Goal: a minimum direct gap of 0.55 eV, within 0.10 eV, among 9 crystals of space group R3m. Candidates are calculated singly with HSE06 in VASP. The crystal structures had been relaxed with PBE before these calculations.

Each candidate comes with its mean atomic mass, which is already known:

```
candidate   mean atomic mass (u)
Zn5Cd2Te6S                    96
AlIn3Sb4                     107
TiSn3TeS7                     63
GaCuPCl                       50
TiGe2SnO6                     41
CsScPBr                       72
Cd5Te3Se2                    110
SiGeSn2                       85
ScAgS2                        54
```

Earlier results for crystals of space group R3m show that those with a higher mean atomic mass mostly have a smaller minimum direct gap. This guides the choice of the next candidate. The first candidate is Zn5Cd2Te6S, with a minimum direct gap of 1.09 eV. Too high, so we move to a higher mean atomic mass. For AlIn3Sb4, with 107 u, the result is 0.53 eV. The match is within the tolerance, so the search over crystals is complete.